**Ti3Ta3Al2C4 (P3m1): setting the density by biaxial strain in the (10-10) plane**

Our goal here: a density of 8.51 g/cm³ for Ti3Ta3Al2C4 (P3m1), within 0.01 g/cm³, by choosing the right biaxial strain in the (10-10) plane. All runs are done with PBE in GPAW. The settings we are able to run are -1, -0.5, 0, +0.5 and +1 %, and no others.

Starting at +0.5 %, we obtain 8.33 g/cm³. We know that stretching a crystal usually lowers its density. With the current value too low, that points towards -0.5 %, and the run there gives 8.45 g/cm³. From the last two runs, a linear estimate puts the target at roughly -1.00 %. We run at -1 %, as close as we can get, and obtain 8.51 g/cm³. This value is close enough to the target, and we stop after three runs.